The task is to find, among 13 crystals of three elements, one whose minimum direct gap equals 1.481 eV within 0.100 eV. Each candidate is calculated in turn with VASP at the HSE06 level. The geometries used here had been relaxed with r2SCAN. The mean atomic mass of each candidate is already known and is listed below.

| candidate | structure | mean atomic mass (u) |
|---|---|---|
| BiSbSe4 | Cmcm | 107.8 |
| PtSnO4 | P2/m | 63.0 |
| YAl5N6 | P-3m1 | 25.7 |
| ZrTiO4 | I-4m2 | 33.8 |
| Mg3Cd2O5 | R-3m | 37.8 |
| ZnSnS2 | P-4m2 | 62.1 |
| TiGaAu | half-Heusler | 104.9 |
| ZrSnO4 | Cmmm | 45.7 |
| TlPbCl3 | Pnma | 103.6 |
| Zn2PbS3 | P-3m1 | 72.4 |
| LiCdSb | P6_3mc | 80.4 |
| GaAuS2 | I-42d | 82.7 |
| AlAuS2 | P-3m1 | 72.0 |

Earlier results for crystals of three elements show that a higher mean atomic mass mostly goes with a smaller minimum direct gap. This is used to guide the choice of candidates.

The first crystal calculated is ZnSnS2, with a minimum direct gap of 1.687 eV. Too high a value calls for a higher mean atomic mass, and PtSnO4, with 63.0 u, is calculated next, yielding 1.534 eV. The crystal looked for is thus identified, its result matching the target of 1.481 eV.